## A target minimum direct gap among crystals that contain cadmium

The search covers 9 crystals that contain cadmium. Target: a minimum direct gap of 2.188 eV, within 0.300 eV. Each candidate is calculated in turn, with evGW0@r2SCAN in VASP. Structure relaxation used a different method: HSE06. Each candidate's mean atomic mass is listed below. No calculation is needed for it.

```
candidate            structure  mean atomic mass (u)
KCdF3         cubic perovskite                 41.70
Mg2ZnCdTe4                  Cm                 92.10
CsCdF3        cubic perovskite                 60.46
CdSe               zinc blende                 95.69
Be2Cd3Se4S               I-4m2                 70.32
CdCu2SiSe2S2              Fmm2                 61.21
NaCdF3        cubic perovskite                 38.48
Cd4SiGeO8                 P2/m                 48.45
RbCdF3        cubic perovskite                 50.97
```

For crystals that contain cadmium, mean atomic mass and minimum direct gap tend to move in opposite directions. Earlier results show a higher mean atomic mass mostly paired with a smaller minimum direct gap. This steers the choice. The first candidate is NaCdF3. Its minimum direct gap comes out at 8.446 eV. The result exceeds the target. So the search moves to a higher mean atomic mass, picking Be2Cd3Se4S (70.32 u). The result is 2.166 eV. This crystal meets the target of 2.188 eV. The search stops.